### ScAlSi2O7 (C2): biaxial strain in the (100) plane needed for a given density

Looking for the biaxial strain in the (100) plane that gives ScAlSi2O7 (C2) a density of 3.41 g/cm³ (within 0.01 g/cm³). Using rigid-ion Morse in LAMMPS. The available settings are -1.5, -0.75, 0, +0.75 and +1.5 %. Nothing in between can be run.

Run 1, at 0 %, gives 3.38 g/cm³. So far the value is too low. We know that stretching a crystal usually lowers its density. That points to -1.5 %, which gives 3.43 g/cm³.

By a straight line through the last two points, the target lies at about -0.90 %. The run at -0.75 %, the closest setting available, gives 3.41 g/cm³. This meets the target of 3.41 g/cm³. Done after three runs.